Target: a Debye temperature of 815 K for TiSi3C4 (P-4m2), within 4 K. Variable: biaxial strain in the (001) plane. Method: PBEsol in Quantum ESPRESSO. Runs can be made only at -2, -1, 0, +1 and +2 %. Settings in between cannot be run.

Start at -1 %. Result: 762 K.

A second run is needed to find the direction, since the value is too low. At 0 % it gives 788 K.

From the last two runs, a straight line puts the target at about +1.0 %. At +1 % the value is 805 K.

The last two runs define a straight line. It hits the target near +1.6 %. The run at +2 %, the nearest setting, gives 815 K.

The result is close enough to the target 815 K. No further run is needed.